## Adjusting the strain along [010] under uniaxial stress to reach a target volume per atom in HfSiSn2O8 (Cmm2)

At which strain along [010] under uniaxial stress does the volume per atom of HfSiSn2O8 (Cmm2) reach 10.88 Å³, within 0.01 Å³? To answer this I ran calculations with PBEsol in VASP 6.6.1. Only the settings -2.25, -1.5, -0.75 and 0 % can be run, and no values in between.

I began at 0 %, which gave 11.08 Å³.
It is known that stretching a crystal usually gives it more volume. As the value was too high, the next run used -0.75 %, and the result was 11.01 Å³.
A linear estimate based on the last two runs gives about -2.14 %, so I took the nearest available setting, -2.25 %. It gave 10.88 Å³.
With this result the target is met within the tolerance, after three runs.